**A target density among crystals of space group Pm**

The aim of this search is to find which of 10 crystals of space group Pm has a density of 9.8 g/cm³, within 0.2 g/cm³. The density is calculated with PET-MAD-S 1.6 in UPET 0.3.1 for one candidate at a time. The table below lists the candidates together with their mean atomic mass, which is already known.

| candidate | mean atomic mass (u) |
|---|---|
| Ni2Pt2Si3Ge | 83.05 |
| Al4In2As5P | 61.93 |
| ScAl4Ga3N8 | 29.63 |
| Cu4BiP3S4 | 57.03 |
| Ga10Sb7As2P | 86.52 |
| Cd6TeSe3S2 | 91.92 |
| Mg2ZnCdO4 | 36.30 |
| HfW2SnO10 | 58.92 |
| HfTaC2 | 95.87 |
| Al3BN4 | 18.47 |

The choice was guided by a trend seen in earlier results for crystals of space group Pm, namely that a higher mean atomic mass mostly comes with a higher density.

Starting with Al3BN4, the calculated density is 3.3 g/cm³. As this is below the target, the next candidate is Ni2Pt2Si3Ge, whose mean atomic mass of 83.05 u is higher. Its calculation yields 9.9 g/cm³. This crystal therefore meets the target of 9.8 g/cm³, and no further candidates need to be examined.